### Adjusting strain along [110] under uniaxial stress to reach a chosen volume per atom in GaIn3P4 (P-43m)

For GaIn3P4 (P-43m), I searched for the strain along [110] under uniaxial stress that brings the volume per atom to 24.833 Å³ ± 0.020 Å³. All runs used PBE in VASP. The available settings are limited to -3, -2, -1 and 0 %, and I have no runs at any other value.

At 0 %, the first result was 24.951 Å³. The last value was too high. Because stretching a crystal usually gives it more volume, I chose −1 % for the next run, and it gave 24.828 Å³. The result lies within the tolerance of the target, so no further runs are needed.